For Mg2ZnCdO4 (Pm), the biaxial strain in the (001) plane is sought at which its volume per atom comes to 13.40 Å³, within 0.02 Å³, by means of MACE-MPA-0 calculations performed with MACE. Calculations are available only at -1.6, -0.8, 0, +0.8 and +1.6 %, so the answer can be given only in terms of these settings.

A first calculation at 0 % gives a value of 13.31 Å³. It is established that stretching a crystal usually gives it more volume. As the value found up to this point is too low, the search continued at +1.6 %, where the calculation gave 13.52 Å³. A straight line through the last two runs reaches the target at about +0.69 %. The nearest available setting is +0.8 %, which gives 13.41 Å³. With this value inside the tolerance, the search is complete, having taken three runs in total.